The goal is a strain normal to the plane of -0.71 % for Ga4CdSb4Se (R3m), within 0.08 %. We vary the biaxial strain in the (0001) plane and calculate each setting with HSE06 in VASP 6.6.1. The workflow accepts only -1.6, -0.8, +0.8 and +1.6 % as settings, so the answer has to come from this list.

Starting at -1.6 %, we obtain 0.79 %.
With the value too high, we turn to -0.8 %, because a crystal that is stretched in a plane usually gets thinner across it. This run gives 0.39 %.
The linear estimate from the last two runs points to about +1.40 %, so we run the nearest setting, +1.6 %, and get -0.74 %.
That is within the tolerance, so no further runs are needed.

For reference, the next table shows each run from this page in the order in which it was made.

\begin{tabular}{lr}
\hline
strain (\%) & normal strain (\%) \\
\hline
-1.6 & 0.79 \\
-0.8 & 0.39 \\
1.6 & -0.74 \\
\hline
\end{tabular}